## Picking, from films with (001) faces, a crystal with a chosen surface energy

Suppose a surface energy of 0.48 J/m² is required, within 0.08 J/m². Which of 14 films with (001) faces provides it? We calculate candidates one at a time, using GPAW 26.7.0 with PBE.

Here are the candidates together with their mean nearest-neighbour distance, taken from earlier calculations.

```
candidate	crystal structure	film	mean nearest-neighbour distance (Å)
CrGeTe2(001)	Pnnm	6.1 Å	2.8180
Al(001)	fcc	16.1 Å	2.8501
GaCo2As(001)	P2_1	9.4 Å	2.3508
IrO2(001)	rutile	6.4 Å	1.9154
Co2MoB4(001)	Immm	12.4 Å	1.9358
HfNF(001)	P-1	15.9 Å	2.0955
ZrO2(001)	I4_1/amd	13.5 Å	2.0778
AlN(001)	rock salt	10.1 Å	2.0282
ZrSi2(001)	Cmcm	9.2 Å	2.5413
SrCaGe(001)	Pnma	18.4 Å	3.1019
KNaTe(001)	Pnma	4.7 Å	3.1355
Te(001)	Pm-3m	19.2 Å	3.1374
ZrTa2C3(001)	Immm	9.6 Å	2.2122
CoCu2(001)	I4/mmm	5.6 Å	2.4971
```

Earlier results for films with (001) faces show that those with a larger mean nearest-neighbour distance mostly have a lower surface energy. This guides the choice of the next candidate.

We begin with Co2MoB4(001) and obtain 2.33 J/m². To bring the value down, CrGeTe2(001) is calculated (mean nearest-neighbour distance 2.8180 Å, larger): 0.46 J/m². That result matches the target of 0.48 J/m², and the search stops after two runs.